Search over thickness of a film with (110) faces for Si2N2O (Cmc2_1), target electron affinity 2.511 eV within 0.020 eV, using PBE0 in the unnamed code. Structures were relaxed beforehand with PBEsol. Only 4.7, 9.4, 14.1 and 18.8 Å are available as settings.

First run at 9.4 Å: 2.131 eV.

The result is too low. To find the direction, a run at 4.7 Å follows: 2.497 eV. 4.7 Å meets the target: 2.497 eV, against 2.511 eV, after two runs.